**Finding a crystal with a chosen net spin moment per atom among crystals that contain iron**

To find which of 16 crystals that contain iron has a net spin moment per atom of 0.845 μB within 0.060 μB, candidates are calculated one at a time with RPBE in GPAW. The calculations start from structures that had already been relaxed with PBE. The candidates and their density of states near the Fermi level, as found in earlier calculations, are as follows.

| candidate | structure | DOS within 0.2 eV of the Fermi level (states/eV per atom) |
|---|---|---|
| Fe4Co3Ni | P4/mmm | 1.007 |
| FeCo3 | P-6m2 | 1.042 |
| MnFePt2 | I-4m2 | 0.735 |
| FeCoPd2 | Pmm2 | 0.901 |
| La2AlFeO6 | P4/mmm | 0.358 |
| Fe2PtRu | P4/mmm | 1.545 |
| MnFeNi2 | Pmmm | 0.826 |
| BiFeO3 | R3c | 0.585 |
| MnFeNi2 | I-4m2 | 0.710 |
| FeGe | C2/m | 0.636 |
| Fe2Co3Pt3 | P-4m2 | 0.785 |
| Fe3Pt | Cu3Au type | 1.091 |
| FeGe | NiAs type | 0.483 |
| Fe3Ni | Cu3Au type | 1.174 |
| Fe2Co4SiPb | R-3m | 0.624 |
| FeGe | P2_13 | 0.859 |

For crystals that contain iron, earlier results suggest that the net spin moment per atom is mostly larger where the density of states near the Fermi level is higher. The choice of candidates follows this trend.

The search starts with La2AlFeO6, whose net spin moment per atom comes out as 0.362 μB.

The result is below the target. The next candidate, BiFeO3, has a higher density of states near the Fermi level of 0.585 states/eV per atom and gives 0.791 μB.

This is the crystal the search was looking for, found after two runs.